### Selecting sheets that contain hafnium by their band gap: a worked example

Among 8 sheets that contain hafnium, we look for a band gap of 0.855 eV with a tolerance of 0.040 eV. The band gap of each candidate is calculated with PBE+D3(BJ) in VASP, one at a time.

The table below lists the mean nearest-neighbour distance for each candidate. These values come from earlier calculations.

| candidate | form | mean nearest-neighbour distance (Å) |
|---|---|---|
| Zr2HfSnS8 | 2 layers | 2.5414 |
| ZrHf2TiBr4N4 | single layer | 2.2729 |
| ZrHfSeS5 | 2 layers | 2.3810 |
| Hf2TeSeS2 | 2 layers | 2.6112 |
| Hf3SeS5 | 3 layers | 2.5500 |
| ZrHf3TeSe7 | single layer | 2.6854 |
| Hf2Sn2Se3S5 | 2 layers | 2.5811 |
| HfSnTe2Se2 | single layer | 2.7446 |

Among sheets that contain hafnium, a larger mean nearest-neighbour distance mostly goes with a smaller band gap, as earlier results show. We use this to choose among the candidates.

1. Starting with HfSnTe2Se2, we obtain 0.000 eV.
2. Too low. Following the rule of thumb, we pick Zr2HfSnS8, with a smaller mean nearest-neighbour distance of 2.5414 Å. The result is 0.834 eV.

No further crystals need to be checked, because this result is within the tolerance. This crystal is the one that was looked for.